### Finding a crystal with a chosen longitudinal speed of sound among crystals of four elements

We want to find, among 12 crystals of four elements, a crystal with a longitudinal speed of sound of 5.28 km/s, allowing 0.09 km/s either way. The longitudinal speed of sound is calculated one candidate after another with MACE-MPA-0 in MACE.

Earlier calculations give the volume per atom of each candidate, as listed in the table below.

| candidate | structure | volume per atom (Å³) |
|---|---|---|
| Ca2SeSO6 | Pmn2_1 | 14.65 |
| Al7CoCu4Ir4 | Cmm2 | 13.47 |
| TaNb2VC4 | R3m | 10.81 |
| YRe2SiB | Cmcm | 16.25 |
| MnCo2WP2 | Pmn2_1 | 11.58 |
| MnNiPdPt | Pmmm | 14.04 |
| AlGa4As4P | Imm2 | 22.99 |
| Ba3SrHf4O12 | Im-3m | 14.70 |
| HfIn2GeO7 | Cm | 14.62 |
| Sr2TaAlO6 | P4/mmm | 12.45 |
| Mn2NiSnO6 | R3 | 11.06 |
| ZnHg3Se2S2 | Cm | 27.16 |

Earlier results for crystals of four elements show that volume per atom and longitudinal speed of sound mostly move in opposite directions, so that a larger volume per atom tends to go with a smaller value of longitudinal speed of sound. We use this to guide the choice among the candidates.

Beginning with HfIn2GeO7, we find 5.18 km/s.

This is too low, so we turn to a crystal with a smaller volume per atom: MnNiPdPt, whose volume per atom is 14.04 Å³. It gives 4.68 km/s.

This time the rule of thumb fails: MnNiPdPt lies further from the target than before, so the volume per atom cannot be all that counts. The search continues. We are below the target and therefore move to a smaller volume per atom. For MnCo2WP2, at 11.58 Å³, we find 5.53 km/s.

From a linear estimate through the last two results, the target should lie at a volume per atom near 12.30 Å³. Of the candidates still open, Sr2TaAlO6 at 12.45 Å³ is nearest. It gives 6.80 km/s.

Contrary to our rule of thumb, Sr2TaAlO6 takes us further from the target. Clearly the volume per atom does not decide everything, and the search goes on. Since the result is too high, we choose Al7CoCu4Ir4, whose volume per atom of 13.47 Å³ is larger. The calculation gives 5.27 km/s.

The result meets the condition, so this is the crystal sought, found after five runs.